Sought: the pressure at which RbKCd2O3 (R-3m) has a lattice parameter c of 13.4880 Å, within 0.0900 Å. Calculations with PBE in CP2K. Calculations can be run at 0, 1, 2 and 3 GPa and at no other settings.

At 0 GPa: 15.2607 Å. The result is too high, and pressure usually shortens the lattice parameters. The search therefore continues with 2 GPa, giving 13.8448 Å. Right direction, not far enough. Next 3 GPa: 13.4948 Å. The search is complete after three runs, as this result lies within tolerance.